To find the biaxial strain in the (001) plane that gives BPS4 (I222) a mean nearest-neighbour distance of 1.9608 Å (within 0.0008 Å), I ran a series of r2SCAN+D3(BJ) calculations in VASP 6.6.1. Only the following settings can be run: 0, +1.2, +2.4 and +3.6 %.

At +1.2 % the result is 1.9558 Å. The value so far is too low. Since stretching a crystal usually moves its atoms apart, the next setting to try is +3.6 %, which gives 1.9668 Å. A straight line through the last two runs reaches the target at about +2.3 %. The nearest available setting is +2.4 %, which gives 1.9610 Å. That counts as a match for the target, and the search is finished after three runs.